This section describes a search for the biaxial strain in the (001) plane that brings the volume per atom of Ir (fcc) to 13.711 Å³, with a tolerance of 0.050 Å³. All runs use r2SCAN in the unnamed plane-wave code. Calculations can be performed only at -3, -1.5, 0, +1.5 and +3 %.

A first calculation at 0 % yields 14.203 Å³. The next setting is −1.5 %, since the value so far is too high and stretching a crystal usually gives it more volume. The run with −1.5 % returns 13.940 Å³. A straight line through the last two runs reaches the target at about −2.8 %. The nearest available setting, −3 %, is used next and gives 13.683 Å³. This result is accepted as within the tolerance, and the search is concluded.